The thickness of a film with (010) faces at which the minimum direct gap of Ge2Sn2Te3Se (Cm) reaches 0.795 eV within 0.005 eV is sought. It is determined by PBE calculations with GPAW 26.7.0. Runs are restricted to 4.3, 6.5, 8.6 and 10.8 Å, and no other settings can be used.

The first run, at 10.8 Å, gives 0.686 eV. A result below the target was obtained at the very first setting, which lay at one end of the range. Only one direction was therefore left open, and 6.5 Å was run next, giving 0.775 eV. The last step went the right way but not far enough, so 4.3 Å is tried next. It gives 0.793 eV. The target of 0.795 eV is thus met within the tolerance, and the search is concluded after three runs.